Screening films that contain selenium for a target electron affinity

Goal: among 11 films that contain selenium, find one with an electron affinity of 5.0 eV within 0.1 eV. Each candidate is calculated in turn with PBEsol using VASP 6.6.1. From earlier calculations, each candidate has a known band gap:

```
candidate          crystal structure                     film  band gap (eV)
ZnCdTeSe(11-20)                 P3m1                    8.5 Å          1.571
Bi2Se3(100)                     Pnma                   11.7 Å          0.938
Ge4SnTe4Se(11-20)                R3m                    8.4 Å          0.531
Ag8SeO3(111)                       –  11 Å, Se at the surface          0.641
Mg2ZnHgSe4(010)                   Cm                    4.2 Å          2.338
Hg2SeS(010)                       Cm                    4.3 Å          1.458
GaCuSeS(11-20)                  P3m1                    3.9 Å          1.716
Hg3SeS2(110)                       –  12 Å, Se at the surface          0.319
Cu2SiSeS2(010)                  Imm2                   16.5 Å          0.355
Zn5Se2S3(11-20)                  R3m                    7.7 Å          2.366
SnSe(110)                          –   8 Å, Se at the surface          0.609
```

Guiding the choice is a trend from earlier results for films that contain selenium: those with a larger band gap mostly have a smaller electron affinity. Starting with SnSe(110) gives 3.9 eV. That is too low, so a crystal with a smaller band gap is next: Hg3SeS2(110), whose band gap is 0.319 eV. It gives 5.0 eV. With a result matching 5.0 eV, this crystal is the one looked for. It took two runs.